The 16 candidates are crystals of space group P4/mmm, and the aim is a c-axis phonon-limited resistivity at 300 K of 21.17 μΩ cm within 3.00 μΩ cm. Calculations use PBEsol in the unnamed code, one candidate per run.

Earlier calculations give the following values of Drude plasma energy for the candidates.

```
candidate  Drude plasma energy (eV)
Zr2TiIn                       4.225
TaW2Mo                        6.997
TiTa3Ru2                      3.724
TaCo2Ru                       5.270
TiVC2                         5.078
HfNbSi2                       4.410
AlCuRh2                       4.792
SrAgO2                        4.527
TiAl2Ru3                      6.082
NiCu2Pt                       6.031
Al3Ni2Ru                      5.237
Ti2AlW                        4.208
V3Mo                          7.497
CuW                           7.359
Y3Zn2Pd                       3.608
Hf2CN                         6.481
```

The choice was guided by earlier results for crystals of space group P4/mmm: where the Drude plasma energy is higher, the c-axis phonon-limited resistivity at 300 K is mostly lower.

For TiTa3Ru2, taken first, the c-axis phonon-limited resistivity at 300 K is 64.00 μΩ cm.

The value lies above the target. A higher Drude plasma energy is therefore sought, and HfNbSi2, at 4.410 eV, gives 46.60 μΩ cm.

A linear estimate from the last two results places the target near a Drude plasma energy of 5.413 eV. The closest remaining candidate, TaCo2Ru at 5.270 eV, gives 13.85 μΩ cm.

The last two results, joined by a straight line, point to a Drude plasma energy of about 5.078 eV. Nearest among those left is TiVC2 (5.078 eV), which gives 20.52 μΩ cm.

With this, a crystal matching the target of 21.17 μΩ cm is identified. The search ends here.